## A search among crystals that contain bismuth for a crystal with a given effective hole mass

This search looks among 13 crystals that contain bismuth for one whose effective hole mass is 0.377 mₑ within 0.030 mₑ, calculating candidates one by one with r2SCAN+rVV10 in VASP 6.6.1. The calculations start from structures that had already been relaxed with PBE+D3(BJ).

The band gap of each candidate is known from earlier calculations and is listed in the following table.

```
candidate            band gap (eV)
Sc2Bi2Te3S3 (Cm)               0.9
ScBi2SbTe3S3 (Cm)              0.7
Bi2I3Br3 (Cm)                  2.6
BiSb2AsTe3Se3 (Pm)             0.4
ScBiTeSe2 (R3m)                0.9
BiI (C2/m)                     0.8
Bi4TeSe4O (Cm)                 0.4
Bi3Sb4AsTe6Se6 (Pm)            0.3
InBi2SbS6 (R3m)                0.8
Y2Bi2Te3Se3 (Cm)               1.1
LaBiO3 (Pmm2)                  1.4
BiSb3Te2Se4 (Pm)               0.4
BiSbS2I2 (Pmn2_1)              1.8
```

Previous results for crystals that contain bismuth suggest that their effective hole mass mostly rises with the band gap, being larger where the band gap is larger. This relation guided which candidates were tried.

The search starts with Sc2Bi2Te3S3, for which the effective hole mass is 0.432 mₑ. The result is above the target, so BiI, with a smaller band gap of 0.8 eV, is calculated next and gives 0.350 mₑ. This crystal therefore meets the target of 0.377 mₑ, which completes the search after two runs.